Strain along [100] under uniaxial stress needed for a chosen density in TaNb2AsP2 (Cm)

The question is which strain along [100] under uniaxial stress gives TaNb2AsP2 (Cm) a density of 8.386 g/cm³, within 0.006 g/cm³. It was answered by calculations with PBE in CP2K. Bear in mind that we can only look at -1, 0, +1 and +2 %, since those are the settings for which runs can be done here.

At −1 %, the starting point, the result is 8.466 g/cm³.

The value so far is too high. Since stretching a crystal usually lowers its density, the next setting to try is +1 %, which gives 8.386 g/cm³. That is close enough to the target of 8.386 g/cm³, and the search ends.